The search covers 11 crystals that contain selenium and stops at one whose transverse speed of sound is 2.053 km/s, within 0.070 km/s. Calculations use PET-OMAD-S in UPET, one candidate per run.

Earlier calculations give the volume per atom of each candidate, listed below.

| candidate | volume per atom (Å³) |
|---|---|
| ZnBeSe2 (P-4m2) | 19.5 |
| Li3BiSe4 (Cmmm) | 20.3 |
| Sr3CaSe4 (Pm-3m) | 28.7 |
| Mg5TeSeS3 (Cm) | 19.7 |
| Cd2Hg6SeS7 (Cm) | 25.6 |
| In6Se7 (P2_1/m) | 25.3 |
| Sr4Te3Se (Pm-3m) | 34.5 |
| ZnCdSeS (R3m) | 23.5 |
| Zr8Te3SeN8 (Imm2) | 16.0 |
| ZnPb4TeSe4 (P3m1) | 28.9 |
| ZrPtSn2Se8 (C2/m) | 24.9 |

Earlier results for crystals that contain selenium show that those with a larger volume per atom mostly have a lower transverse speed of sound. The search uses this to choose the next candidate.

Calculation of ZnPb4TeSe4 comes first and gives 1.553 km/s. Too low. The next candidate, ZrPtSn2Se8, has a smaller volume per atom of 24.9 Å³ and gives 1.747 km/s. The last two results define a straight line that meets the target at a volume per atom of about 18.6 Å³. The nearest remaining candidate, ZnBeSe2 at 19.5 Å³, yields 2.781 km/s. Linear estimate from the last two results: a volume per atom of about 23.3 Å³. Nearest candidate left: ZnCdSeS, with 23.5 Å³, giving 2.079 km/s. That is within the tolerance, which ends the search with this crystal.